### Finding the right pressure for a chosen mean nearest-neighbour distance in BaSrRu2O6 (Fm-3m)

The task is to find the pressure at which BaSrRu2O6 (Fm-3m) has a mean nearest-neighbour distance of 2.1607 Å, within 0.0020 Å, using MACE-MPA-0 calculations in MACE. Here the choice is restricted: a run can be set up at 0, 2, 4 and 8 GPa, but nowhere else.

Starting at 0 GPa, the calculation gives 2.1783 Å. It is well established that pressure usually brings the atoms closer together. Given that the current value is too high, 2 GPa is the natural next choice, and it yields 2.1698 Å. The last two points, joined by a straight line, suggest about 4.1 GPa. Taking the nearest setting, 4 GPa, the result is 2.1618 Å. That meets the target within the tolerance, so no further runs are needed.